For GeSn2N4 (I-42d), the pressure yielding a band gap of 1.80 eV to within 0.06 eV is sought. r2SCAN+rVV10 calculations with the unnamed plane-wave code are used for this purpose. The accessible settings were limited to 0, 4, 8 and 16 GPa, and no intermediate values were considered.

The search is started at 0 GPa, where 1.02 eV is obtained. The value from the first run at an extreme setting was found to be too low, which left settings on one side only. 8 GPa was taken next and gave 1.78 eV. The result falls within the tolerance, and the search was terminated at this point.